Sought is the one among 11 crystals of three elements whose elastic constant C11 equals 334 GPa within 10 GPa. Each candidate is calculated in turn with LDA using ABINIT.

Listed below is the formation energy for each candidate, as found in earlier calculations.

```
candidate     structure  formation energy (eV/atom)
In4SbP3           P-43m                      -0.143
LiBeSb           P4/nmm                      -0.245
ZrCoAs     half-Heusler                      -0.998
In3As2P           I-4m2                      -0.202
LiAgS      half-Heusler                      -0.753
Al2SbAs           P-4m2                      -0.282
NaLi2As         Heusler                      -0.650
ScAl2N3           I-4m2                      -1.744
Ta2PbO6           P-31m                      -2.862
ZrCoP      half-Heusler                      -1.123
LiCdBi     half-Heusler                      -0.282
```

For crystals of three elements, earlier results point to a trend: a higher formation energy mostly comes with a lower elastic constant C11. The choice of candidates follows it.

The search begins with In4SbP3, which gives 89 GPa. The next candidate, ScAl2N3, has a lower formation energy (-1.744 eV/atom), as the last result was too low. It gives 347 GPa. Too high. Moving to a higher formation energy, the next choice is ZrCoP (-1.123 eV/atom), which yields 335 GPa. That is close enough to 334 GPa, so the search stops after three runs.